Which of 11 lead-doped crystals has a substitution energy of 1.04 eV, within 0.08 eV? We calculate the substitution energy with rev-vdW-DF2 in VASP, one candidate after another.

The table below collects the distance to the site's neighbours of every candidate from earlier calculations.

| candidate | crystal structure | defect | mean distance to neighbours (Å) |
|---|---|---|---|
| ScAlSe3 | P3m1 | Pb-doped, cell of 35 atoms | 2.875 |
| GaSe | P-6m2 | Pb-doped, cell of 32 atoms | 2.777 |
| GaIn3Se4 | P3m1 | Pb-doped, cell of 32 atoms | 2.876 |
| GeSb2Te2S2 | R3m | Pb-doped, cell of 28 atoms | 3.045 |
| SnBiSbTe4 | R3m | Pb-doped, cell of 28 atoms | 3.219 |
| GeSb4Te7 | P-3m1 | Pb-doped, cell of 48 atoms | 3.182 |
| BiSI | Pnma | Pb-doped, cell of 24 atoms | 2.863 |
| Bi2BrClO2 | P4mm | Pb-doped, cell of 24 atoms | 2.411 |
| GeSb2S4 | R3m | Pb-doped, cell of 28 atoms | 2.905 |
| Sb2S3 | C2/m | Pb-doped, cell of 30 atoms | 2.771 |
| SbI3 | R-3 | Pb-doped, cell of 32 atoms | 3.183 |

The choice follows a trend from earlier results for lead-doped crystals: where the distance to the site's neighbours is larger, the substitution energy is mostly lower. The first candidate is Pb-doped SbI3, and its substitution energy comes out as 0.03 eV. The result is too low. A smaller distance to the site's neighbours points to Pb-doped GaIn3Se4, with 2.876 Å, and the calculation gives 1.06 eV. The result matches the target within the tolerance, which identifies this crystal as the one sought.